Finding the biaxial strain in the (0001) plane that gives SiC (P3m1) a chosen mean nearest-neighbour distance

For SiC (P3m1), we look for the biaxial strain in the (0001) plane that brings the mean nearest-neighbour distance to 1.8908 Å, allowing a tolerance of 0.0010 Å. Each run is a PBEsol calculation in GPAW 26.7.0. We are restricted here to a fixed set of settings, namely -1.6, -0.8, 0, +0.8 and +1.6 %.

At −1.6 %, the first calculation yields 1.8666 Å. We know that stretching a crystal usually moves its atoms apart. With the current value too low, this points to −0.8 % as the next setting, and the run there gives 1.8775 Å. By a linear estimate through the last two runs, the target lies near +0.18 %. The run at 0 %, the nearest available setting, gives 1.8887 Å. That step helped, though not enough, so we continue to +0.8 %. The result there is 1.8946 Å. Since the neighbouring settings 0 % and +0.8 % give results on either side of the target of 1.8908 Å, and both fall outside the tolerance, the search cannot succeed with the settings available. The nearer result belongs to 0 %, at 1.8887 Å. Linear interpolation between the two suggests a setting of about +0.28 %.

To close, the runs are set out below in the sequence in which they were done.

\begin{tabular}{lr}
\hline
strain (\%) & mean nearest-neighbour distance (Å) \\
\hline
-1.6 & 1.8666 \\
-0.8 & 1.8775 \\
0 & 1.8887 \\
0.8 & 1.8946 \\
\hline
\end{tabular}